Question: at which pressure does the mean nearest-neighbour distance of HfTaC2 (P4/mmm) reach 2.2277 Å, within 0.0020 Å? Calculations with PET-OMAD-S in UPET 0.3.1 are used to answer it. Only the settings 0, 5, 10, 15 and 20 GPa are accessible to the calculations.

At 5 GPa, the first calculation yields 2.2385 Å.
So far the result is too high. It is known that pressure usually brings the atoms closer together. The next setting is therefore 15 GPa, and it yields 2.2156 Å.
The last two runs define a straight line that meets the target at about 9.7 GPa. At 10 GPa, the nearest setting available, the result is 2.2266 Å.
This is within the tolerance of the target, and the search stops after three runs.